The aim here is to find the pressure at which NbMoN2 (P-3m1) attains a density of 8.957 g/cm³, to within 0.020 g/cm³. The answer comes from calculations with r2SCAN, run in VASP 6.6.1. Within this study, a crystal can be computed at 0, 5, 10 and 15 GPa only.

At 0 GPa, the starting point, the calculation returns 8.657 g/cm³. It is well established that pressure raises the density. As the current result was too low, the setting 5 GPa was the sensible next choice, and it returned 8.781 g/cm³. A straight line through the last two runs reaches the target at about 12.1 GPa. The nearest available setting is 10 GPa, which gives 8.900 g/cm³. The step helped but fell short, so the setting is pushed on to 15 GPa, giving 9.013 g/cm³. This search finds no suitable setting. The results for the neighbouring settings 10 GPa and 15 GPa enclose 8.957 g/cm³, though neither comes within the tolerance. The nearer result belongs to 15 GPa, at 9.013 g/cm³, and a linear interpolation between the pair meets the target at about 12.5 GPa.